For ZnCu2GeS4 (I-42m), the share of S replaced by Cl giving a gap between filled and empty levels of 0.339 eV within 0.006 eV is located with r2SCAN+rVV10 calculations in the unnamed code. Prior to these calculations, the structures had been relaxed with r2SCAN. Calculations can be carried out only at 0, 3.12, 5 and 12.5 %.

A first run is made at 12.5 %, giving 0.000 eV. With the end of the range already tried and found too low, the remaining settings all lay on one side. Of these, 5 % was chosen next. It gave 0.322 eV. The last step went the right way but not far enough, so 3.12 % is tried next. It gives 0.336 eV. With this, 0.339 eV is matched within the tolerance after three runs, and the search is closed.